Which of the point defects in crystals that contain tungsten has the substitution energy we want?

Using PET-MAD-S 1.6+D3(BJ) in UPET, I calculate the substitution energy of 13 point defects in crystals that contain tungsten one by one until one comes to 2.89 eV, within 0.10 eV. From earlier calculations I already know the distance to the site's neighbours of every candidate:

| candidate | crystal structure | defect | mean distance to neighbours (Å) |
|---|---|---|---|
| WMoS4 | P-3m1 | P-doped, cell of 48 atoms | 2.4232 |
| W4TeSe6S | P3m1 | Br-doped, cell of 48 atoms | 2.5631 |
| WMoSe2S2 | P3m1 | N-doped, cell of 24 atoms | 2.0245 |
| W3SeS5 | Cm | Ta-doped, cell of 27 atoms | 2.4625 |
| WSeS | P-6m2 | Te-doped, cell of 24 atoms | 2.7088 |
| WMo3S8 | Pmm2 | Se-doped, cell of 24 atoms | 2.5077 |
| W3MoTe8 | Pmm2 | Br-doped, cell of 24 atoms | 2.5730 |
| WMoTeS3 | P3m1 | P-doped, cell of 36 atoms | 2.4238 |
| W2SeS3 | P3m1 | P-doped, cell of 24 atoms | 2.4280 |
| WS2 | – | Sb-doped, sheet, cell of 36 atoms | 2.7806 |
| W2TeS3 | P3m1 | P-doped, cell of 24 atoms | 2.4347 |
| WSe2 | P6_3/mmc | C-doped, cell of 24 atoms | 2.0053 |
| WTeSe | Cm | Nb-doped, cell of 24 atoms | 2.7241 |

In earlier results for point defects in crystals that contain tungsten, the distance to the site's neighbours and the substitution energy mostly move in opposite directions: a larger distance to the site's neighbours usually means a lower substitution energy. I let this guide the search. I start with P-doped W2SeS3. The calculation gives 1.48 eV. The result is below the target. I therefore choose N-doped WMoSe2S2, with a smaller distance to the site's neighbours of 2.0245 Å, and get 1.54 eV. This is too low, so I take a crystal with a smaller distance to the site's neighbours next: C-doped WSe2, whose distance to the site's neighbours is 2.0053 Å. It gives 2.87 eV. This is the crystal I was after, which ends the search.